This section determines, by calculation with PBE in CP2K, the pressure that gives MoP (WC type) a mean nearest-neighbour distance of 2.459 Å to within 0.001 Å. At settings other than 0, 1.5, 3 and 4.5 GPa, no runs could be done.

A first run is made at 3 GPa. It gives 2.455 Å. It is known that pressure usually brings the atoms closer together. With the current value too low, the search therefore moves to 0 GPa, where the result is 2.465 Å.

A straight line through the last two runs reaches the target at about 1.8 GPa. The nearest available setting is 1.5 GPa, which gives 2.460 Å. This lies within the tolerance, and the search ends after three runs.